**Finding the biaxial strain in the (11-20) plane at which Si (P6_3/mmc) reaches a chosen mean nearest-neighbour distance**

Here I looked for the biaxial strain in the (11-20) plane that gives Si (P6_3/mmc) a mean nearest-neighbour distance of 2.366 Å, allowing a deviation of 0.001 Å. All runs used PBEsol in GPAW. Since the calculations can only be done at 0, +1, +2 and +3 %, the question really comes down to which of these settings gets closest.

The first run, at 0 %, gives 2.352 Å. The current result is too low, and stretching a crystal usually moves its atoms apart. Putting those two together, the next setting to try was +1 %. It gave 2.359 Å. If the value changed linearly, the target would be reached near +2.0 %. So the next run is at +2 %, the nearest setting available, giving 2.366 Å. That is within the tolerance, so the search stops here.